# The pressure at which SiGeO4 (Imm2) reaches a target density

At which pressure does the density of SiGeO4 (Imm2) come to 2.884 g/cm³, within 0.030 g/cm³? We determine this with PBE in VASP. Calculations are possible at 0, 2.5, 5 and 7.5 GPa and at no intermediate or further settings.

We start at 5 GPa and obtain 2.739 g/cm³.

So far the result is too low, and pressure raises the density. The search therefore continues with 7.5 GPa and obtains 2.882 g/cm³.

The value falls within the tolerance, and the search concludes here.